# Screening crystals that contain oxygen by mean nearest-neighbour distance

Calculations with AM05 in VASP are used to find which of 9 crystals that contain oxygen has a mean nearest-neighbour distance of 2.100 Å, within 0.020 Å. They are made for one candidate at a time.

The mean atomic mass is already known for all candidates. It is listed in the following table.

| candidate | mean atomic mass (u) |
|---|---|
| CaSnBi2O6 (R-3) | 67.3 |
| Sr2MgWO6 (Fm-3m) | 47.9 |
| YScV2O8 (I-4) | 30.3 |
| TaAlGe2O6 (Fm-3m) | 44.9 |
| Sr2ZrTaO6 (P4/mmm) | 54.3 |
| V2MoO8 (Cmm2) | 29.6 |
| TiO2 (P4_2/mnm) | 26.6 |
| TiO2 (P6_222) | 26.6 |
| BaNaHfBiO6 (F-43m) | 64.4 |

In earlier results for crystals that contain oxygen, the crystals whose mean atomic mass is higher mostly have a mean nearest-neighbour distance that is larger. This trend guides the choice.

Starting with Sr2ZrTaO6, we find a mean nearest-neighbour distance of 2.193 Å. Too high. Following the rule of thumb, we choose Sr2MgWO6, whose mean atomic mass of 47.9 u is lower, and find 2.106 Å. With this, the crystal that matches the target of 2.100 Å has been found.